### Search over biaxial strain in the (11-20) plane for a chosen maximum zone-centre phonon frequency without LO shift of GaN (wurtzite)

The maximum zone-centre phonon frequency without LO shift of GaN (wurtzite) was to be brought to 705.84 cm⁻¹, within 4.00 cm⁻¹, by choosing the biaxial strain in the (11-20) plane. Each run used PET-MAD-S 1.6 in UPET 0.3.1. Runs were possible only at -1.5, 0, +1.5 and +3 %.

Run 1 was made at 0 % and gave 682.84 cm⁻¹. Too low, but one point did not fix the direction. A second run at -1.5 % gave 706.23 cm⁻¹. That met the target of 705.84 cm⁻¹ within the tolerance, which closed the search. By interpolation, the exact target of 705.84 cm⁻¹ lay at about -1.47 %.